### Searching crystals of space group Pmc2_1 for a chosen isotopically pure lattice thermal conductivity at 300 K

To find a crystal with an isotopically pure lattice thermal conductivity at 300 K of 118 W/(m K), within 2 W/(m K), among 8 crystals of space group Pmc2_1, we calculate the isotopically pure lattice thermal conductivity at 300 K of the candidates one by one, with PET-OMat-S in UPET. The table below lists the known mean atomic mass of each candidate.

| candidate | mean atomic mass (u) |
|---|---|
| ZnCdTe2 | 108.2 |
| InAlN2 | 42.5 |
| MgCdTe2 | 98.0 |
| HgCdTe2 | 142.1 |
| GaInAsP | 72.6 |
| Ga2PN | 46.1 |
| GaAlN2 | 31.2 |
| GaInSbAs | 95.3 |

For crystals of space group Pmc2_1, earlier results suggest that where the mean atomic mass is higher, the isotopically pure lattice thermal conductivity at 300 K is mostly lower. That points us toward the next candidate. The search begins with Ga2PN, whose isotopically pure lattice thermal conductivity at 300 K turns out to be 49 W/(m K). Too low. The next candidate, GaAlN2, has a lower mean atomic mass of 31.2 u and gives 118 W/(m K). The search is complete after two runs, since this crystal meets the requirement.